**Formation energy across crystals that contain tantalum: locating a wanted value**

This search goes through 15 crystals that contain tantalum to find one whose formation energy is -0.43 eV/atom, within 0.09 eV/atom. Candidates are run one at a time with vdW-DF-cx in VASP. For each candidate, the mean nearest-neighbour distance is already available from earlier calculations. The values are as follows.

```
candidate	mean nearest-neighbour distance (Å)
TaMo (CsCl type)	2.7726
HfTaSe4 (P-6m2)	2.6374
TiTaSe4 (P-6m2)	2.5793
Ta8NiPt3 (P422)	2.6142
TaCrN2 (Imm2)	2.1106
Ta8Ni3Pt (P422)	2.5463
TaRh6W (P4/mmm)	2.6920
TaNbAl10 (P312)	2.7936
TaAl6W (P4/mmm)	2.7558
LiTaO3 (R3c)	1.9504
TaMoN2 (Imm2)	2.1785
Ta3NbC4 (Pmmm)	2.2200
TaAl2Ru3 (P4/mmm)	2.6246
LiTa2AgO6 (R3)	2.0022
TaNbN2 (Imm2)	2.2208
```

Among crystals that contain tantalum, a larger mean nearest-neighbour distance has mostly gone with a higher formation energy in earlier results, and the search uses this to choose the next candidate.

First up is Ta3NbC4, with a result of -0.67 eV/atom. The result is below the target. We move to a crystal with a larger mean nearest-neighbour distance, TaNbN2 at 2.2208 Å, and obtain -1.40 eV/atom. With TaNbN2, the value moved away from the target instead of toward it. The mean nearest-neighbour distance alone does not decide the outcome, and we continue. Since the value is too low, we pick TiTaSe4, whose mean nearest-neighbour distance is larger at 2.5793 Å. The calculation gives -0.93 eV/atom. The target lies above this result, so the search continues with TaAl6W, which has a larger mean nearest-neighbour distance of 2.7558 Å. It yields -0.04 eV/atom. Fitting a straight line to the last two results places the target at a mean nearest-neighbour distance of about 2.6785 Å. TaRh6W, at 2.6920 Å, is the closest of those left, and its result is -0.43 eV/atom. That settles it after five runs: this crystal is the one we were looking for.